The density of 13 crystals of space group I4_1/amd is computed candidate by candidate at the PBE level in VASP until a value of 4.4 g/cm³ within 0.3 g/cm³ is obtained.

Known values of the mean atomic mass are given for all candidates in the following table.

```
candidate  mean atomic mass (u)
ZrSiO4                    30.55
AlH3                       7.50
AlFe                      41.41
Pb                       207.20
Ti2C                      35.91
ZnSnN2                    53.03
Na2Ga                     38.57
B2P                       17.53
GeSn2                    103.35
WSi4                      59.24
TaSi2                     79.04
Gd2O                     110.17
RuOs2                    160.51
```

Earlier results for crystals of space group I4_1/amd show that a higher mean atomic mass mostly goes with a higher density, and this trend is used to guide the choice of candidates.

Calculation of the first candidate, Pb, gives 10.3 g/cm³.

As the result is too high, Gd2O is calculated next, its mean atomic mass of 110.17 u being lower. It yields 8.7 g/cm³.

The value exceeds the target, so a candidate with a lower mean atomic mass is chosen. For ZnSnN2 (53.03 u), 7.5 g/cm³ is obtained.

Since this result is too high, a crystal with a lower mean atomic mass is selected next: AlH3, with 7.50 u, which gives 1.3 g/cm³.

Taking a straight line through the preceding two results, a mean atomic mass near 30.27 u is predicted. Among the remaining crystals, ZrSiO4 (30.55 u) is nearest and yields 4.5 g/cm³.

With this value, the target of 4.4 g/cm³ is reached, and this crystal was taken as the answer after five runs.